We look for the pressure that gives Si2GeO6 (C222) a lattice parameter b of 8.800 Å, to within 0.030 Å. Each run is a PBEsol+D3(BJ) calculation in SIESTA 5.4.2. The choice of settings is fixed. Calculations can be done at 0, 2.5, 5 and 7.5 GPa, and at no other values.

At 0 GPa, the first run gives 8.934 Å. Our value is too high. Because pressure usually shortens the lattice parameters, the search moves toward 5 GPa. That run gives 8.606 Å. A straight line through the last two runs reaches the target near 2.0 GPa. The closest available setting is 2.5 GPa. It gives 8.791 Å. The result matches 8.800 Å within the tolerance. We stop here.